Using MACE-MPA-0 in MACE 0.3.16, the elastic constant C11 is calculated for candidates from a set of 11 crystals of space group P4/mmm, one after another, until one reaches 472 GPa within 10 GPa. For each candidate, the volume per atom has already been calculated. These values are given in the table that follows.

```json
[
  {"candidate": "Ba2TaAlO6", "volume per atom (Å³)": 13.39},
  {"candidate": "TiAl2PbO6", "volume per atom (Å³)": 10.39},
  {"candidate": "Ti4Pd3Ir", "volume per atom (Å³)": 15.61},
  {"candidate": "TaWGe2", "volume per atom (Å³)": 17.11},
  {"candidate": "Mg2Cd2SO3", "volume per atom (Å³)": 14.00},
  {"candidate": "ZrCrCN", "volume per atom (Å³)": 10.66},
  {"candidate": "HfZn5Ni", "volume per atom (Å³)": 16.02},
  {"candidate": "Cs2NaLaCl6", "volume per atom (Å³)": 35.30},
  {"candidate": "TiPbTeO2", "volume per atom (Å³)": 18.96},
  {"candidate": "KLaRu2Se6", "volume per atom (Å³)": 23.73},
  {"candidate": "SrHf2SnO6", "volume per atom (Å³)": 14.20}
]
```

Earlier results for crystals of space group P4/mmm show that those with a larger volume per atom mostly have a lower elastic constant C11. This guides the choice of candidates. For the first candidate, KLaRu2Se6, the calculated elastic constant C11 is 78 GPa. Because the last result is too low, the search moves to a crystal with a smaller volume per atom, namely ZrCrCN (10.66 Å³). The result is 469 GPa. That result is within the tolerance, so this is the crystal that was sought.